Searching crystals that contain magnesium for a given band gap

The question is which of 9 crystals that contain magnesium has a band gap of 1.3 eV, within 0.1 eV. I calculated the band gap one candidate at a time with TM in VASP.

For each candidate, the mean nearest-neighbour distance is known from earlier calculations and is shown below.

```
candidate	structure	mean nearest-neighbour distance (Å)
MgAuSb	half-Heusler	2.7855
MgScGa	half-Heusler	2.7701
MgHfN2	R-3m	2.2127
MgVO3	Cmcm	1.8346
MgCdS2	P-4m2	2.4636
LiMgSb	half-Heusler	2.7144
MgTe	NiAs type	2.9468
MgInSb	half-Heusler	3.0209
MgWO4	P2/c	1.8817
```

Earlier results for crystals that contain magnesium suggest that the band gap is mostly smaller when the mean nearest-neighbour distance is larger. That guided my choice. For MgScGa, my first candidate, the band gap is 0.0 eV. To bring the value up, MgHfN2 is chosen for its smaller mean nearest-neighbour distance (2.2127 Å). Result: 1.2 eV. So this is the crystal I was looking for.